The question is which of the 11 films that contain phosphorus reaches an electron affinity of 4.59 eV within 0.09 eV. Each candidate gets its own calculation with r2SCAN+D3(BJ) in the unnamed code.

Earlier calculations give the band gap for each candidate. They are listed below.

<table>
<tr><th>candidate</th><th>crystal structure</th><th>film</th><th>band gap (eV)</th></tr>
<tr><td>GaAlP2(110)</td><td>I-42d</td><td>3.9 Å</td><td>2.4</td></tr>
<tr><td>In6SbAs2P3(10-10)</td><td>P31m</td><td>19.5 Å</td><td>0.9</td></tr>
<tr><td>ZnP2(100)</td><td>Pna2_1</td><td>13.8 Å</td><td>1.7</td></tr>
<tr><td>BeSnP2(110)</td><td>I-42d</td><td>9.5 Å</td><td>0.7</td></tr>
<tr><td>GaInAsP(11-20)</td><td>R3m</td><td>6.2 Å</td><td>0.7</td></tr>
<tr><td>In5AsP3N(010)</td><td>Imm2</td><td>6.1 Å</td><td>0.3</td></tr>
<tr><td>AlGa2P3(100)</td><td>Imm2</td><td>11.7 Å</td><td>1.5</td></tr>
<tr><td>BaCdPF(100)</td><td>P4/nmm</td><td>8.7 Å</td><td>1.4</td></tr>
<tr><td>Al2SbP(11-20)</td><td>R3m</td><td>14.4 Å</td><td>0.6</td></tr>
<tr><td>Ca2PN3(001)</td><td>Cmce</td><td>16.8 Å</td><td>3.0</td></tr>
<tr><td>Al2GaAsP2(010)</td><td>Imm2</td><td>9.8 Å</td><td>1.2</td></tr>
</table>

For films that contain phosphorus, earlier results link band gap and electron affinity. A larger band gap usually comes with a smaller electron affinity. The next candidate is chosen on this basis.

1. The first candidate is Al2SbP(11-20). Its electron affinity comes out at 4.37 eV.
2. Since this falls short of the target, the search moves to a smaller band gap. In5AsP3N(010) has 0.3 eV and gives 4.63 eV.

This crystal meets the target of 4.59 eV. The search stops here.